The aim is to find the biaxial strain in the (111) plane at which the minimum direct gap of MgZnAl4O8 (F-43m) equals 4.375 eV to within 0.020 eV. I use PBE calculations carried out with VASP. The settings available to me were -2, -1, 0, +1 and +2 %, and I have no results in between.

The initial run at 0 % gives a value of 4.309 eV. This is too low, and a single run does not show which direction to take, so I run a second calculation at +1 %. It gives 4.113 eV. The change moved away from the target. I therefore try −2 %, on the opposite side, and obtain 4.445 eV. A straight line through the last two runs reaches the target at about −1.4 %. The nearest available setting is −1 %, which gives 4.384 eV. This matches the target of 4.375 eV within the tolerance, so I stopped the search after four runs.